### Finding a crystal with a wanted maximum zone-centre phonon frequency without LO shift among crystals of three elements

The question here is which of 13 crystals of three elements has a maximum zone-centre phonon frequency without LO shift of 365 cm⁻¹, within 20 cm⁻¹. We calculate the maximum zone-centre phonon frequency without LO shift one candidate at a time, with PET-OMAD-S in UPET. Here is the bulk modulus for each candidate, as found in earlier calculations.

| candidate | bulk modulus (GPa) |
|---|---|
| TlPbBr3 (cubic perovskite) | 22.61 |
| TiVGe2 (Pmm2) | 143.35 |
| LiBeSb (P4/nmm) | 42.73 |
| Hf3C2N (Immm) | 242.59 |
| SrCuO2 (P4/mmm) | 119.48 |
| GaBO3 (R-3c) | 197.24 |
| CsLiS (P4/nmm) | 21.73 |
| InB2Sb3 (P3m1) | 58.79 |
| VW3N4 (P-6m2) | 351.24 |
| CaClF (P4/nmm) | 58.08 |
| MgTiO3 (R-3) | 168.30 |
| In7As2P5 (C2) | 61.63 |
| BaCd2Sb2 (P-3m1) | 39.80 |

Among crystals of three elements, a higher bulk modulus has mostly gone with a higher maximum zone-centre phonon frequency without LO shift in earlier results, and the search uses this to choose candidates.

To begin, we calculate GaBO3 and obtain 1223 cm⁻¹. Too high, so we pick a candidate with a lower bulk modulus. CsLiS has 21.73 GPa and gives 372 cm⁻¹. The result lies within the tolerance, which makes this crystal the answer.